Which of 12 crystals of space group C2 reaches a band gap of 3.7 eV? A deviation of up to 0.1 eV is accepted. The candidates are calculated one after the other, using PBEsol in Quantum ESPRESSO 7.5. For each candidate, the formation energy was calculated earlier. The table below collects these values.

```
candidate,formation energy (eV/atom)
ZnCu2SnSe2S2,-0.422
GaAlN2,-0.865
Al8Ga2Sb5AsP4,-0.253
Ge5Sn2Pb3,0.189
In4AgAuSn4,-0.069
RbK3Ta4O12,-2.698
YSc2Ga3N6,-1.015
Al2BBiO6,-2.368
Ta3NbGa4O16,-2.488
YSc2Al3N6,-1.522
TaNb2P3,-1.087
YSc2In3N6,-0.904
```

Earlier results cover crystals of space group C2. Within this group, the band gap is mostly smaller when the formation energy is higher. This trend guides the next choice. The first candidate is Al8Ga2Sb5AsP4. Its band gap comes out as 0.7 eV. The result falls short. The search moves to a lower formation energy. The candidate is Al2BBiO6, at -2.368 eV/atom. The result is 3.5 eV. Linear estimate: formation energy of about -2.519 eV/atom. Nearest remaining candidate: Ta3NbGa4O16, at -2.488 eV/atom. Result: 3.3 eV. The result for Ta3NbGa4O16 moved away from the target. This goes against the rule of thumb. The formation energy is not all that counts. Since the value is too low, RbK3Ta4O12 follows. Its formation energy of -2.698 eV/atom is lower. The calculation gives 3.6 eV. This crystal is the one sought. The search ends after four runs.